### Locating the strain along [110] under uniaxial stress that gives CsClO4 (F-43m) a chosen volume per atom

Calculations with PBE, run in VASP, are used to find the strain along [110] under uniaxial stress at which CsClO4 (F-43m) has a volume per atom of 22.05 Å³ to within 0.01 Å³. No settings other than -1, -0.5, 0, +0.5 and +1 % are available for calculation.

First run: 22.00 Å³ at 0 %.

+1 % is chosen next because the value is too low and stretching a crystal usually gives it more volume. It gives 22.09 Å³.

From the last two runs, a linear estimate places the target at roughly +0.56 %. The run at +0.5 %, the nearest setting, yields 22.05 Å³.

This meets the target: 22.05 Å³ at +0.5 %, after three runs.